The task is to find, among 12 crystals that contain niobium, one with a formation energy of −1.05 eV/atom to within 0.04 eV/atom. Candidates are calculated one by one with PET-OMat-S in UPET.

The mean nearest-neighbour distance of each candidate is known from earlier calculations and is listed below.

| candidate | mean nearest-neighbour distance (Å) |
|---|---|
| Hf2TaNbGe4 (Pmmm) | 2.6796 |
| NbNi3 (Pmmn) | 2.5322 |
| Na2TaNbN4 (C2/m) | 2.2198 |
| HfNbGa4 (Pmmm) | 2.6473 |
| NbW2 (P-3m1) | 2.7872 |
| HfNbCrN3 (I4mm) | 2.0929 |
| TaNbCN (Pmma) | 2.2214 |
| NbWCN (P4/mmm) | 2.1971 |
| Ti3NbMn4 (C2/m) | 2.5820 |
| TaNbN2 (Pm) | 2.0852 |
| Nb4CN3 (P3m1) | 2.2143 |
| Ta3Nb5 (Pmmm) | 2.8671 |

For crystals that contain niobium, earlier calculations indicate that the formation energy is mostly higher where the mean nearest-neighbour distance is larger. The selection of candidates follows this trend.

The search begins with TaNbN2, which gives −1.12 eV/atom. The value lies below the target, so HfNbCrN3, whose mean nearest-neighbour distance of 2.0929 Å is larger, is calculated next, giving −1.06 eV/atom. As the value meets the target of −1.05 eV/atom within the tolerance, the search ends with this crystal.